Tuning the mean nearest-neighbour distance of AlIn5As3P3 (P3m1) by shear strain between [11-20] and [1-100]

Aim of this experiment: find the shear strain between [11-20] and [1-100] that brings the mean nearest-neighbour distance of AlIn5As3P3 (P3m1) to 2.5308 Å (tolerance 0.0005 Å). Method: PET-OMAD-S, as implemented in UPET 0.3.1. For this question, only the settings 0, +1.8, +3.6 and +5.4 % are open to us in the runs.

We begin with 0 %, which yields 2.5369 Å. The first run used a setting at one end of the available range, and its result came out too high. Only settings on one side are left to try, so the next run uses +3.6 %. It gives 2.5310 Å. Since this value is within the tolerance, we stop here, after two runs.